**Finding the biaxial strain in the (0001) plane that gives Zn2SeS (P3m1) a chosen strain normal to the plane**

We want to find the biaxial strain in the (0001) plane at which Zn2SeS (P3m1) has a strain normal to the plane of 0.77 %, give or take 0.10 %. The runs use Stillinger-Weber in LAMMPS 22 Jul 2025. The choice is limited to -1.6, -0.8, +0.8 and +1.6 %. Runs at other settings are not possible.

The search begins at +1.6 %, with a result of -1.38 %. The result so far is too low, and a crystal that is stretched in a plane usually gets thinner across it. On that basis the search continues with -0.8 %, which returns 0.71 %. That is close enough to the target of 0.77 %, and the search stops after two runs.